For SnS2 (CdI2 type), the question was at which share of Sn replaced by Nb its density of states near the Fermi level would equal 0.37 states/eV per atom, to within 0.01 states/eV per atom. Runs with rVV10 in the unnamed code were made to answer it. Runs were possible at 25, 50, 75 and 100 % and at no intermediate or further settings.

The search began at 75 %, which gave 0.46 states/eV per atom.

The value was too high. Since one run alone did not show which way to go, a second run followed at 100 %, giving 0.56 states/eV per atom.

A linear estimate from the last two runs put the target at about 52 %, so the next run was made at the nearest available setting, 50 %. It gave 0.37 states/eV per atom.

This was within the tolerance, and the search ended there.